**Dependence of the density of K4CdAs2 (R-3m) on pressure**

At which pressure does the density of K4CdAs2 (R-3m) equal 3.349 g/cm³, within 0.030 g/cm³? PBEsol calculations in GPAW 26.7.0 are used to answer this. Runs are available at 0, 2, 4 and 6 GPa and at no intermediate or further settings.

Starting at 0 GPa, the calculated value is 2.662 g/cm³. Because pressure raises the density, a value that is too low indicates which side to search. The next setting was 2 GPa, and the result was 2.943 g/cm³. A linear estimate based on the last two runs gives 4.9 GPa. This is rounded to the nearest available setting, 4 GPa, which gives 3.160 g/cm³. From the last two runs, a linear estimate gives roughly 5.7 GPa. The next run is therefore at 6 GPa, the nearest possible setting, and gives 3.343 g/cm³. This meets the target within the tolerance. The search stops here, with four runs made in total.